This brief records a search for the strain along [100] under uniaxial stress that brings the mean nearest-neighbour distance of GaInSbAs (Pmm2) to 2.6117 Å, to within 0.0010 Å, using PBE as implemented in GPAW 26.7.0. Only the settings -2.4, -1.2, 0, +1.2 and +2.4 % are accessible to the calculations.

A first calculation is made at 0 %, with the result 2.6247 Å.

At this stage the result is too high. It is known that stretching a crystal usually moves its atoms apart. The search therefore moves to -2.4 %, where the value is 2.6111 Å. This lies within the tolerance, and the search ends here.